# Finding the strain along [110] under uniaxial stress that gives Cs2LiInCl6 (P4/mmm) the right mean nearest-neighbour distance

The question is which strain along [110] under uniaxial stress gives Cs2LiInCl6 (P4/mmm) a mean nearest-neighbour distance of 2.709 Å, within a tolerance of 0.001 Å. Each step is a calculation with PET-MAD-S 1.6+D3(BJ), carried out in UPET. Because runs can only be performed at 0, +1.2, +2.4 and +3.6 %, the question comes down to choosing among these settings.

The first run, at 0 %, gives 2.698 Å.

It is known that stretching a crystal usually moves its atoms apart. Since the value found so far is too low, the search shifts accordingly to +2.4 %, where the result is 2.709 Å.

That is within the tolerance, so the search ends there, after two runs.